We have 11 crystals that contain potassium and want one whose density is 9.49 g/cm³, plus or minus 0.20 g/cm³. One candidate at a time, we calculate it with r2SCAN in VASP. The table gives the mean atomic mass for each candidate, which we have already.

```json
[
  {"candidate": "KBr", "structure": "rock salt", "mean atomic mass (u)": 59.50},
  {"candidate": "KYTe3", "structure": "cubic perovskite", "mean atomic mass (u)": 102.16},
  {"candidate": "K2Br", "structure": "antifluorite", "mean atomic mass (u)": 52.70},
  {"candidate": "K3OF", "structure": "Pm-3m", "mean atomic mass (u)": 30.46},
  {"candidate": "Cs2KYBr6", "structure": "Fm-3m", "mean atomic mass (u)": 87.32},
  {"candidate": "KZnI3", "structure": "cubic perovskite", "mean atomic mass (u)": 97.04},
  {"candidate": "KH3O2", "structure": "P2_1/c", "mean atomic mass (u)": 12.35},
  {"candidate": "KPt", "structure": "WC type", "mean atomic mass (u)": 117.09},
  {"candidate": "KF", "structure": "NiAs type", "mean atomic mass (u)": 29.05},
  {"candidate": "KSr2H6", "structure": "Fm-3m", "mean atomic mass (u)": 24.49},
  {"candidate": "KTi2BiO6", "structure": "Fm-3m", "mean atomic mass (u)": 43.98}
]
```

We can lean on what is known for crystals that contain potassium. There, those with a higher mean atomic mass have mostly shown a higher density, and this guides the choice. First we calculate K2Br. The result is 1.94 g/cm³. The value is below the target, so we move to KPt, with its higher mean atomic mass of 117.09 u. It gives 9.62 g/cm³. So this crystal is the match, and the search ends after two runs.